We looked for the strain along [11-20] under uniaxial stress at which SiGe (R-3m) has a density of 3.765 g/cm³, to within 0.005 g/cm³, using PET-OMat-S in UPET. Only the settings -2, -1, 0, +1 and +2 % were available for the runs.

We started at 0 %, which gave 3.810 g/cm³.

Because stretching a crystal usually lowers its density and the last result was too high, the next setting followed directly: +2 %. Its run gave 3.766 g/cm³. The value was within the tolerance, so we stopped after two runs.